Matching a wanted effective electron mass within crystals that contain cadmium

Candidates: 12 crystals that contain cadmium. Target effective electron mass: 0.433 mₑ, within 0.006 mₑ. Method: PBE in VASP 6.6.1, one candidate at a time. Earlier calculations supply the band gap for each candidate. The table below gives them.

| candidate | band gap (eV) |
|---|---|
| Mg2ZnCdS4 (Pm) | 2.2 |
| Cd2SiSnO6 (R3) | 0.7 |
| Mg2ZnCdTe4 (R3m) | 1.1 |
| Zn4CdSe4S (R3m) | 0.7 |
| Mg3ZnCd2Hg2Se8 (Cm) | 0.8 |
| ZnCd3Te2SeS (Pmm2) | 0.5 |
| Mg3Zn2CdTe6 (P3m1) | 1.1 |
| Mg2Cd3Hg3Te8 (P222) | 0.4 |
| Zn3Cd2TeSe4 (Imm2) | 0.5 |
| MgZnCd2Se4 (Pm) | 1.0 |
| MgZnCd2O4 (P3m1) | 0.4 |
| CdF2 (rutile) | 2.9 |

Earlier results cover crystals that contain cadmium. In these, the effective electron mass is mostly larger where the band gap is larger. The search uses this as a guide.

Candidate one is Mg2ZnCdTe4. Result: 0.120 mₑ. The value lies below the target. A candidate with a larger band gap is needed. CdF2, at 2.9 eV, gives 0.431 mₑ. This is the crystal sought. The search ends after two runs.